### Matching a target mean nearest-neighbour distance within crystals of four elements

This section identifies a crystal among 16 crystals of four elements whose mean nearest-neighbour distance equals 2.170 Å within 0.040 Å. Each candidate is calculated in turn with PBEsol in VASP 6.6.1.

The candidates and their known mean atomic mass are as follows.

| candidate | structure | mean atomic mass (u) |
|---|---|---|
| Ti6TaWC8 | P2/m | 46.75 |
| ZnAlGaS4 | I-4 | 41.48 |
| HfTiSi2O8 | I-4 | 34.21 |
| Cd3TeSeS | Cm | 95.98 |
| KLiNbCl6 | F-43m | 39.07 |
| Mg2CrMoN4 | P-6m2 | 31.57 |
| Mn2Ni4PdPt | Pmmm | 80.77 |
| LuBi2BrO4 | P4/mmm | 92.10 |
| Al2In2As3P | Cm | 67.42 |
| CaZn2CdO4 | Amm2 | 43.41 |
| CdHgW2O8 | P2 | 67.39 |
| Sr2TiVTe6 | P-3m1 | 103.96 |
| CsMgAgSe2 | P-4m2 | 84.61 |
| Cd2Co3Ni3C2 | P-4m2 | 60.17 |
| Zn2In3CdPt2 | I4mm | 122.22 |
| Cs2SnBr5Cl | I4mm | 91.06 |

Earlier results for crystals of four elements show that those with a higher mean atomic mass mostly have a larger mean nearest-neighbour distance, and this guides the choice of candidates. We start with CaZn2CdO4 and obtain a mean nearest-neighbour distance of 2.028 Å. The value falls short of the target. We therefore choose Ti6TaWC8, whose mean atomic mass is higher at 46.75 u, and obtain 2.153 Å. This crystal fulfils the criterion, which concludes the search.